### Finding a target effective hole mass among crystals that contain molybdenum

Among 11 crystals that contain molybdenum, we look for one with an effective hole mass of 1.132 mₑ, within 0.050 mₑ. We calculate candidates one by one with r2SCAN+rVV10 in the unnamed code.

Earlier calculations give the band gap of each candidate:

| candidate | band gap (eV) |
|---|---|
| WMoO6 (Pmn2_1) | 1.723 |
| W3MoSe8 (P-6m2) | 1.045 |
| Hf2WMoO10 (Cm) | 1.018 |
| SrMgMoPbO6 (I-4) | 2.367 |
| W3MoS8 (P-6m2) | 0.951 |
| V2MoO8 (Cm) | 1.307 |
| W2Mo2TeSe7 (Cm) | 1.000 |
| W3MoO8 (P-6m2) | 0.408 |
| ZnMoO4 (C2/c) | 2.962 |
| WMo3O12 (P4) | 0.989 |
| WMoSe2S2 (P-6m2) | 0.910 |

Among crystals that contain molybdenum, a larger band gap mostly goes with a larger effective hole mass, according to earlier results. This guides our next pick.

We begin the search with W3MoS8 and obtain 0.705 mₑ. The value is too low. Next comes V2MoO8, whose band gap of 1.307 eV is larger, and it gives 2.626 mₑ. A linear estimate from the last two results points to a band gap of about 1.030 eV. We take Hf2WMoO10, at 1.018 eV the closest remaining candidate, and obtain 1.944 mₑ. The value is too high. Next comes WMo3O12, whose band gap of 0.989 eV is smaller, and it gives 1.115 mₑ. The result lies within the tolerance of the target, which makes this the crystal we seek.